### Worked example: tuning the lattice parameter a of HfTi2NbN4 (Pmm2) through the pressure

Using MACE 0.3.16 and MACE-MPA-0, we search for the pressure at which HfTi2NbN4 (Pmm2) reaches a lattice parameter a of 3.0829 Å within 0.0010 Å. Calculations are available only at the following settings: 0, 1.5, 3, 4.5 and 6 GPa.

At 0 GPa, the first result is 3.0951 Å. Recall that pressure usually shortens the lattice parameters. The value so far being too high, the next run takes 3 GPa, and the result is 3.0833 Å. This is within the tolerance, so the search ends.